This search looks for a crystal with a maximum zone-centre phonon frequency without LO shift of 798 cm⁻¹, within 40 cm⁻¹, among 14 crystals that contain hydrogen. The maximum zone-centre phonon frequency without LO shift is calculated with r2SCAN in GPAW, one candidate at a time.

For each candidate, the mean nearest-neighbour distance is already known from earlier calculations. The table shows these values.

```
candidate        mean nearest-neighbour distance (Å)
ScH2 (fluorite)                                2.063
TiH2 (I4/mmm)                                  1.908
Ca2FeH6 (Fm-3m)                                1.791
KCuH3 (I4/mcm)                                 1.827
YH2 (fluorite)                                 2.249
SrAlGeH (P3m1)                                 2.120
SrGaGeH (P3m1)                                 2.128
BaScGeH (P-6m2)                                2.555
BaGaGeH (P3m1)                                 2.163
SrGaSiH (P3m1)                                 2.119
KNaHI (P4mm)                                   2.644
LuH2 (fluorite)                                2.161
AlH3 (R-3c)                                    1.708
CaGaGeH (P3m1)                                 2.094
```

The choice of candidates is guided by earlier results for crystals that contain hydrogen. In these, the maximum zone-centre phonon frequency without LO shift is mostly lower when the mean nearest-neighbour distance is larger. SrGaSiH is calculated first. It gives 1164 cm⁻¹. The value is too high. BaScGeH is calculated next, because its mean nearest-neighbour distance of 2.555 Å is larger. The result is 795 cm⁻¹. Its result matches the target of 798 cm⁻¹ within the tolerance. This crystal is the one sought.